Among 14 crystals that contain calcium, a crystal with a band gap of 1.373 eV, to within 0.100 eV, was sought. Candidates were calculated one after another with PBE, using Quantum ESPRESSO. Earlier calculations had already provided the formation energy for each candidate, as shown below.

```
candidate   structure  formation energy (eV/atom)
Ca2TiRuO6        I4/m                       −2.46
CaOsTeO2       P4/mmm                       −0.78
SrCaHfRuO6      F-43m                       −2.50
CaCN2            R-3m                       −0.93
SrCaZrTiO6       P4/n                       −3.19
CaSc2SnO6          R3                       −2.85
CaZn3O4            Pm                       −1.74
BaCaZr2O6        Imm2                       −3.24
Ca2Hg2SeC         P-6                       −0.10
SrCaO4           I422                       −1.76
CaIrSi3          I4mm                       −0.62
Sr2CaHf2O7       I4mm                       −3.23
BaCaTi2O6        Pmm2                       −3.10
SrCa3Pb12       Im-3m                       −0.34
```

Earlier work on crystals that contain calcium had shown a general tendency for a higher formation energy to accompany a smaller band gap, and the search followed this tendency. BaCaZr2O6 was calculated first, and its band gap was found to be 3.704 eV. As the value exceeded the target, the next candidate was CaZn3O4, whose formation energy was higher at −1.74 eV/atom. The result was 1.369 eV. The crystal was therefore the one sought, and the search concluded.